Calculations with LDA in GPAW are used to find the biaxial strain in the (0001) plane at which the band gap of KLiTa2O6 (R3) equals 2.89 eV to within 0.02 eV. The geometries were taken from a previous relaxation with PBEsol. Calculations are restricted to the settings -1.5, -0.75, 0, +0.75 and +1.5 %.

A first run at 0 % gives a value of 2.77 eV. Since the value is too low and one run does not show the trend, the next run is at +0.75 %. Result: 2.66 eV. Fitting a straight line to the last two results puts the target near -0.82 %. A run at -0.75 %, the nearest available setting, yields 2.84 eV. A straight line through the two latest points meets the target near -1.17 %, so -1.5 % is chosen. Result: 2.90 eV. This agrees with the target within tolerance, which ends the search.

The following table records each of the runs above in the sequence in which they were made.

| strain (%) | band gap (eV) |
|---|---|
| 0 | 2.77 |
| 0.75 | 2.66 |
| -0.75 | 2.84 |
| -1.5 | 2.90 |